Which pressure gives Mn3Si (Pm-3n) the wanted volume per atom

The goal is the pressure that brings the volume per atom of Mn3Si (Pm-3n) to 10.49 Å³, with a tolerance of 0.01 Å³. The runs use PBEsol in VASP 6.6.1. The search is limited to the settings 0, 2, 4, 6 and 8 GPa.

We start at 8 GPa and obtain 10.33 Å³.
The current result is too low, and pressure lowers the volume per atom. The next run therefore uses 6 GPa and yields 10.40 Å³.
The last two runs, joined by a straight line, point to roughly 3.4 GPa. At 4 GPa, the nearest available setting, the result is 10.47 Å³.
We keep the direction and extend the step to 2 GPa. The result is 10.54 Å³.
The search ends without a match. 2 GPa and 4 GPa are adjacent settings whose results enclose the target of 10.49 Å³, but neither lies within the tolerance. The best result comes from 4 GPa, which gives 10.47 Å³. Interpolating linearly, the target corresponds to about 3.4 GPa.